# Selection among crystals that contain tin by maximum zone-centre phonon frequency without LO shift

Calculations with rev-vdW-DF2 in CP2K are carried out on 9 crystals that contain tin, one at a time, to find one with a maximum zone-centre phonon frequency without LO shift of 222.7 cm⁻¹, within 6.0 cm⁻¹. Values of the mean nearest-neighbour distance from earlier calculations are available for each candidate and are shown in the table below.

| candidate | structure | mean nearest-neighbour distance (Å) |
|---|---|---|
| HfSnTe2S2 | Imma | 2.6769 |
| TaSnSe2S2 | Pm | 2.5366 |
| K2Sn2SbP | P3m1 | 3.0124 |
| KSnSb | P6_3mc | 3.1617 |
| GeSnS2 | R3m | 2.7135 |
| SrSnS3 | R3m | 2.8001 |
| GeSnSe2 | R3m | 2.8268 |
| SnS2 | CdI2 type | 2.6262 |
| PtSnSe3S | C2/m | 2.5331 |

Previous calculations on crystals that contain tin show a tendency for the maximum zone-centre phonon frequency without LO shift to be lower when the mean nearest-neighbour distance is larger. This tendency informs the choice of the next candidate.

Starting with SrSnS3, the result obtained is 272.8 cm⁻¹.

This is too high, so a crystal with a larger mean nearest-neighbour distance is chosen next: K2Sn2SbP, with a mean nearest-neighbour distance of 3.0124 Å. It gives 262.5 cm⁻¹.

Since the result exceeds the target, the next candidate should have a larger mean nearest-neighbour distance. KSnSb, at 3.1617 Å, is selected and yields 169.1 cm⁻¹.

No candidate remains to be evaluated within the expected interval. The results obtained and the selection rule place the mean nearest-neighbour distance of the wanted crystal between 3.0124 Å and 3.1617 Å, and no untried candidate lies there. The nearest value found was 262.5 cm⁻¹, for K2Sn2SbP.